# Screening crystals of space group Pmm2 for a chosen Debye temperature

Among 11 crystals of space group Pmm2, I want the one whose Debye temperature comes to 287 K within 10 K. The Debye temperature is calculated with PET-OMat-S in UPET 0.3.1, candidate by candidate. Earlier calculations give the following mean nearest-neighbour distance for the candidates:

```
candidate     mean nearest-neighbour distance (Å)
Fe3Co5                                       2.41
Al4NiCu2Rh                                   2.54
HfTiCuAs3                                    2.65
HfWO5                                        1.91
Cu2AgRh                                      2.64
TaGaCd2P4                                    2.42
Al8Co3Cu3Rh2                                 2.52
MnCoB4                                       1.87
MnFe2Co3Ni6                                  2.48
AlGaIn2As2P2                                 2.48
Hg4SeS3                                      2.61
```

Earlier results for crystals of space group Pmm2 show that those with a larger mean nearest-neighbour distance mostly have a lower Debye temperature. I use this to choose the next candidate.

First candidate: HfWO5. Its Debye temperature comes out as 337 K. The result is too high. Next is Fe3Co5, with a mean nearest-neighbour distance of 2.41 Å, which is larger. It gives 587 K. For Fe3Co5 the value went the wrong way despite its mean nearest-neighbour distance, so the rule of thumb does not hold every time. The search continues. Since the value is too high, I pick HfTiCuAs3, whose mean nearest-neighbour distance is larger at 2.65 Å. Result: 285 K. This is the crystal I was looking for, and the search ends after three runs.